For CaTe (rock salt), we search for the pressure that gives a minimum direct gap of 2.887 eV within 0.010 eV. The calculations use r2SCAN+D3(BJ) in VASP. Only the settings 0, 2, 4, 6 and 8 GPa are open to calculation.

The first run, at 0 GPa, gives 3.030 eV. A first result above the target at the outermost setting leaves only one direction open. The search therefore turns to 4 GPa and finds 2.891 eV. The result meets the target within the tolerance, and the search stops after two runs.